Finding the strain along [010] under uniaxial stress that gives SiO2 (Cc) a prescribed band gap

The band gap of SiO2 (Cc) is to be brought to 5.529 eV, with a tolerance of 0.005 eV, by varying the strain along [010] under uniaxial stress. All values are obtained from PBE calculations in VASP. It is assumed that runs are possible at 0, +1, +2 and +3 % and at no other settings.

At 0 %, the calculation yields 5.542 eV. The first run was made at the extreme setting, and the value obtained is too high. Only settings on one side remain, so +2 % is taken next. It gives 5.460 eV. The target is bracketed by the runs at 0 % and +2 %. At +1 %, which lies in between, a value of 5.515 eV is obtained. The search is ended without success. Although 5.529 eV is bracketed by the results for 0 % and +1 %, both lie outside the tolerance. The best available setting is 0 %, with 5.542 eV, while interpolation suggests that the target would be reached at about +0.5 %.

In the table that follows, the runs are reproduced in the sequence in which they were carried out.

| strain (%) | band gap (eV) |
|---|---|
| 0 | 5.542 |
| 2 | 5.460 |
| 1 | 5.515 |